Films with (10-10) faces that contain sulfur: locating a crystal with a prescribed minimum direct gap

To identify a crystal with a minimum direct gap of 1.028 eV (tolerance 0.080 eV) among 12 films with (10-10) faces that contain sulfur, r2SCAN calculations were run in VASP for one candidate at a time. The table below gives the mean nearest-neighbour distance for each candidate, as obtained in previous calculations.

| candidate | crystal structure | film | mean nearest-neighbour distance (Å) |
|---|---|---|---|
| Cd2SeS(10-10) | P6_3mc | 3.7 Å | 2.49 |
| Mg3Se2S(10-10) | P-3m1 | 6.6 Å | 2.43 |
| ZnS(10-10) | wurtzite | 6.6 Å | 2.25 |
| MgPb3S4(10-10) | R-3m | 5.8 Å | 2.59 |
| ZnPbSeS(10-10) | P6_3mc | 10.2 Å | 2.49 |
| Zr2HfS6(10-10) | P-3m1 | 8.1 Å | 2.44 |
| CdS(10-10) | NiAs type | 9.9 Å | 2.69 |
| HgS(10-10) | wurtzite | 10.8 Å | 2.50 |
| BeS(10-10) | wurtzite | 14.8 Å | 2.07 |
| MgZn3Cd2S6(10-10) | P31m | 5.9 Å | 2.32 |
| MgS(10-10) | P6_3mc | 3.5 Å | 2.27 |
| CdPbSeS(10-10) | P6_3mc | 10.7 Å | 2.66 |

Earlier results for films with (10-10) faces that contain sulfur had shown a tendency for those with a larger mean nearest-neighbour distance to have a smaller minimum direct gap, and the search made use of this.

A first calculation for Cd2SeS(10-10) yielded a minimum direct gap of 2.071 eV. The next candidate, CdPbSeS(10-10), was chosen for its larger mean nearest-neighbour distance of 2.66 Å, because the previous value was too high. It gave 1.851 eV. Since the value exceeded the target, the next candidate had a larger mean nearest-neighbour distance. This was CdS(10-10) (2.69 Å), which gave 1.072 eV. This crystal met the requirement, and the search ended after three runs.